We want to find the biaxial strain in the (001) plane at which TiTaSn2O6 (Pmm2) has a mean nearest-neighbour distance of 2.025 Å, to within 0.002 Å, using SevenNet-l3i5 calculations in SevenNet. Calculations are available only at the following settings: -1, 0, +1 and +2 %.

At -1 %, the first run gives 2.022 Å. The value so far is too low. Since stretching a crystal usually moves its atoms apart, the next setting to try is +1 %, which gives 2.035 Å. Since the results at -1 % and +1 % bracket the target, the next run is at 0 %, in between, and it yields 2.030 Å. The two neighbouring settings -1 % and 0 % bracket the target of 2.025 Å, and neither comes within the tolerance. The nearer result belongs to -1 % and equals 2.022 Å. Drawing a straight line between the two results suggests that the target would be reached at about -0.6 %.